The target for Cr3SnO8 (C2/m) is a mean nearest-neighbour distance of 1.8931 Å, within 0.0010 Å. The setting to find is the pressure, and PBEsol calculations in VASP are used for it. Only a fixed set of settings can be run here: 0, 3, 6 and 9 GPa.

At 6 GPa, the result is 1.8846 Å. So far the result is too low. We know that pressure usually brings the atoms closer together. That points to 0 GPa, which gives 1.9022 Å.

The linear estimate from the last two runs is about 3.1 GPa. The closest available setting is 3 GPa, and it gives 1.8931 Å. That matches 1.8931 Å within the tolerance, so no more runs are needed.